Among 10 films that contain selenium, we look for an electron affinity of 3.1 eV, within 0.1 eV, and run PBE+D3(BJ) in CP2K 2026.2 on one candidate at a time. The structures come from a prior relaxation with PBE.

The table below lists the band gap of every candidate from earlier calculations.

| candidate | crystal structure | film | band gap (eV) |
|---|---|---|---|
| Zn2CdSe3(11-20) | P3m1 | 8.3 Å | 1.6 |
| Bi2Se3(100) | Pnma | 5.8 Å | 1.0 |
| ZnCdSe2(11-20) | P3m1 | 4.2 Å | 2.4 |
| CdHg4TeSe4(010) | Imm2 | 6.7 Å | 0.6 |
| Cu2GeSe3(100) | Imm2 | 4.0 Å | 0.7 |
| ZnHgSe2(11-20) | P3m1 | 8.5 Å | 1.2 |
| ZnCdTeSe(11-20) | P3m1 | 4.3 Å | 2.5 |
| Zn5TeSe2S2(100) | I-4m2 | 4.0 Å | 1.8 |
| Ga4CdAs4Se(11-20) | R3m | 8.2 Å | 1.1 |
| Cs2SeC2SN2(100) | – | 8 Å, Se at the surface | 3.8 |

The search draws on earlier results for films that contain selenium, in which the electron affinity is mostly smaller where the band gap is larger.

For Cu2GeSe3(100), the first candidate, we obtain an electron affinity of 4.1 eV. Too high. The next candidate, Zn5TeSe2S2(100), has a larger band gap (1.8 eV) and yields 3.4 eV. A linear estimate from the last two results suggests a band gap of about 2.3 eV. Among those left, ZnCdSe2(11-20) is nearest, at 2.4 eV. Its result is 3.6 eV. The rule of thumb fails for ZnCdSe2(11-20), whose result moves away from the target, showing that the band gap does not settle everything. The search proceeds. Since the value lies above the target, we choose a larger band gap and calculate ZnCdTeSe(11-20) (2.5 eV), which gives 3.1 eV. That matches the target of 3.1 eV, and the search stops after four runs.